Finding the strain along [100] under uniaxial stress that gives CdSbS2Br (C2/m) a target volume per atom

Goal: the strain along [100] under uniaxial stress at which CdSbS2Br (C2/m) has a volume per atom of 25.53 Å³, within 0.04 Å³. Calculations with PET-MAD-S 1.6 in UPET 0.3.1. Runs are possible only at -3, -1.5, 0, +1.5 and +3 %.

Beginning at 0 %: 25.34 Å³. The value is too low. Since stretching a crystal usually gives it more volume, the next setting is +1.5 %, which gives 25.54 Å³. This is within tolerance, and the search ends after two runs.